At which thickness of a film with (11-20) faces does the ionisation energy of ZnCdSe2 (P3m1) reach 5.975 eV, within 0.010 eV? Answered by PBE calculations in Quantum ESPRESSO 7.5. Runs are possible only at 4.2, 6.3, 8.4 and 10.5 Å.

First run at 10.5 Å: 5.722 eV.

Too low at the first run, which used the outermost setting. The next run therefore uses 8.4 Å and gives 5.829 eV.

Right direction, not far enough. Next 4.2 Å: 5.975 eV.

This is within tolerance, and the search ends after three runs.